# Picking one of the crystals of three elements by its band gap

Which of 12 crystals of three elements has a band gap of 1.595 eV, within 0.100 eV? The band gap is calculated with LDA in CP2K, one candidate at a time. The crystal structures were relaxed beforehand with PBE, a different method from the one used for these values.

Each candidate's mean atomic mass is known beforehand:

```
candidate  structure  mean atomic mass (u)
Ge3SnO8         Pmmm                    39
Mg4CuO5         R-3m                    24
Sc3GaN4        Pm-3m                    33
TiSi3O8         C2/m                    22
AlGaO3            Cm                    29
Si7SnC8         P3m1                    26
Mn2HgSn         Pmmm                   107
TiSi2O6         C222                    22
Si4PbC5          R3m                    38
Mn3SnP          R-3m                    63
ZrSiO4         I-4m2                    31
Si3Ge4Sn       P-4m2                    62
```

To choose among the candidates, we use what earlier results show for crystals of three elements: a higher mean atomic mass mostly comes with a smaller band gap.

1. Candidate 1 is Ge3SnO8. The calculation gives 0.504 eV.
2. Too low, so a lower mean atomic mass is wanted next. TiSi3O8, with 22 u, gives 1.553 eV.

TiSi3O8 comes out at 1.553 eV, close enough to 1.595 eV. In total two runs were needed.